ZnAlGaS4 (I-4): lattice parameter a controlled by pressure

At which pressure does ZnAlGaS4 (I-4) attain a lattice parameter a of 5.215 Å, to within 0.004 Å? This was determined from PBEsol calculations performed with VASP. Calculations are available only at the following settings: 0, 0.5, 1 and 2 GPa.

The first run, at 0 GPa, gives 5.253 Å. Because pressure usually shortens the lattice parameters, a value that is too high indicates on which side the target lies. The next run was therefore made at 0.5 GPa and yielded 5.233 Å. A linear estimate from the last two results places the target near 0.95 GPa. At the closest available setting, 1 GPa, we obtain 5.214 Å. This agrees with the target of 5.215 Å within the tolerance, and the search ends after three runs.